Let's find which pressure brings the width of the top valence band of Ga2S3 (Cc) to 1.05 eV, within 0.02 eV. The calculations use PBEsol in the unnamed code. The set of possible runs is limited to -2, -1, 0, 0.3, 0.7, 1.5, 3, 5, 7.5 and 10 GPa.

Our first setting is 0 GPa, and it gives 0.72 eV.
That's under the target, and a single run doesn't show the direction. So we try 0.7 GPa, and that gives 0.74 eV.
Using a straight line through the two latest runs, we'd expect the target at about 11.55 GPa. We run the nearest setting, 10 GPa, and get 1.04 eV.
This is close enough to the target of 1.05 eV, and we can stop.